Determination of the share of Bi replaced by Sb that yields a prescribed volume per atom in Bi4PClO4 (C2/m)

The aim is a volume per atom of 19.733 Å³ for Bi4PClO4 (C2/m), with a tolerance of 0.080 Å³. The required share of Bi replaced by Sb is located by a series of PBE calculations in SIESTA 5.4.2. The settings considered here are restricted to 0, 25, 50, 75 and 100 %.

The search is begun at 75 %, where 18.630 Å³ is found. As the value lies below the target and one run alone does not indicate the trend, 25 % is tried next, giving 19.483 Å³.

A linear estimate from the last two runs places the target near 10 %. The closest setting available is 0 %, and it yields 19.735 Å³. The target is thus reached within the tolerance, and the search was completed after three runs.